**Volume per atom of AgCl (rock salt) tuned by compressive stress along x**

Task: find the compressive stress along x at which the volume per atom of AgCl (rock salt) reached 20.13 Å³, within 0.01 Å³. Calculations were run with PBEsol in the unnamed code. Only the settings -1, 0, 0.5 and 1 GPa were available for runs.

Started at 0.5 GPa. Result: 20.16 Å³.
Since the value was too high and one run gave no direction, the next run was placed at 1 GPa. Result: 20.13 Å³.
The search ended here, since the result was inside the tolerance. Total: two runs.